### Finding, among crystals that contain sulfur, a crystal that meets a required band gap

Among 10 crystals that contain sulfur, we look for one whose band gap comes to 2.689 eV within 0.100 eV, calculating the band gap with GLLB-SC in GPAW 26.7.0 for one candidate after another. The geometries on which these values rest were obtained earlier by relaxation with PBE.

The mean atomic mass is already known for every candidate and is listed in the table below.

```
candidate       structure  mean atomic mass (u)
ZnAl2S4            spinel                  35.4
Zn4TeS3             P-43m                  60.7
Cd8Te3Se4S           P3m1                 101.9
NaBiS2               R-3m                  74.0
KLi2PS4             I-42m                  26.5
Mg3Se2S              P3m1                  43.8
Ca2Zn2SeS3           P3m1                  48.3
Ge6Sn3Te3Se4S2         Cm                  86.4
GeSeS                  Cc                  61.2
ZnCdSeS              Pmm2                  72.2
```

Earlier results for crystals that contain sulfur show that those with a higher mean atomic mass mostly have a smaller band gap. This guides the choice among the candidates.

1. The search starts with Mg3Se2S, and the result is 4.999 eV.
2. Being too high, this points towards a higher mean atomic mass. The candidate Ge6Sn3Te3Se4S2, with a mean atomic mass of 86.4 u, gives 0.817 eV.
3. A straight line through the last two results puts the target at a mean atomic mass of about 67.3 u. Of the candidates left, ZnCdSeS comes nearest, with 72.2 u, and it gives 1.859 eV.
4. Joining the last two results by a straight line suggests a mean atomic mass of about 60.9 u for the target. Among the crystals not yet calculated, Zn4TeS3, with 60.7 u, lies nearest, and its result is 2.293 eV.
5. On a linear estimate from the last two results, the target corresponds to a mean atomic mass of roughly 50.2 u. The closest remaining candidate is Ca2Zn2SeS3, at 48.3 u, which yields 2.804 eV.

Taken together, the results so far and the rule that guided the search place the wanted crystal at a mean atomic mass between 48.3 u and 60.7 u. None of the candidates not yet computed falls within that interval, so the search ends here without a match. The closest result was that of Ca2Zn2SeS3, at 2.804 eV.